Target: a volume per atom of 16.521 Å³ for ReMoS4 (P-6m2), within 0.030 Å³, reached by adjusting the pressure. Each run is a PBE+D3(BJ) calculation in GPAW 26.7.0. No settings other than 0, 0.5, 1, 1.5 and 2 GPa are available for runs.

A first run at 0 GPa gives 16.956 Å³. So far the result is too high. It is known that pressure lowers the volume per atom. The next setting was therefore 1 GPa, which gave 16.642 Å³. A linear estimate from the last two runs puts the target near 1.39 GPa. The closest setting available is 1.5 GPa, which gives 16.511 Å³. The target is reached within the tolerance, and the search is stopped.